**Search among crystals that contain phosphorus for a crystal with a prescribed longitudinal speed of sound**

Calculations with VASP at the PBEsol level were carried out candidate by candidate to find which of 15 crystals that contain phosphorus has a longitudinal speed of sound of 4.57 km/s within 0.20 km/s. The table below gives the known mean atomic mass for all candidates.

| candidate | mean atomic mass (u) |
|---|---|
| AlGa2As2P (Cm) | 57.9 |
| B3AsP2 (Pmm2) | 28.2 |
| B8P7N (P3m1) | 19.8 |
| LiZnP (half-Heusler) | 34.4 |
| AlGa3P4 (P3m1) | 45.0 |
| Li4Zn4SbP3 (P-43m) | 42.0 |
| Ba2BiPO6 (Fm-3m) | 61.1 |
| AlIn3Sb2P2 (R3m) | 84.6 |
| TaWMoP3 (P3m1) | 92.3 |
| Al3AsPN (Imm2) | 33.5 |
| AlTlPN (Pmc2_1) | 69.1 |
| AlGa2In2P5 (R3m) | 55.1 |
| Ca6As2PI3 (C2/m) | 66.8 |
| SrRh2P2 (I4/mmm) | 71.1 |
| AlIn2SbP2 (I-4m2) | 73.4 |

For crystals that contain phosphorus, earlier results indicate that the longitudinal speed of sound is mostly lower where the mean atomic mass is higher. We use this to guide the choice.

The first candidate is AlTlPN, with a calculated longitudinal speed of sound of 4.85 km/s.

The value lies above the target, and the next candidate, SrRh2P2, has a higher mean atomic mass of 71.1 u. It yields 4.82 km/s.

With the result above the target, we turned to AlIn2SbP2, whose mean atomic mass of 73.4 u is higher, and found 4.65 km/s.

Since this lies within the tolerance, this crystal is the one that was looked for, and three runs were needed in all.